Calculations with LDA in CP2K are used to find the share of Te replaced by Se at which CaTe (rock salt) has a shear modulus of 31.0 GPa, to within 0.5 GPa. Calculations are available for 0, 25, 50, 75 and 100 % only.

A first run at 0 % gives 29.2 GPa.

The first run was made at the extreme setting and gave a value that is too low, so only settings on one side remain. The next run, at 50 %, gives 33.0 GPa.

A straight line through the last two runs reaches the target at about 24 %. The nearest available setting, 25 %, gives 30.9 GPa.

With 30.9 GPa at 25 %, the target is reached, and the search is completed after three runs.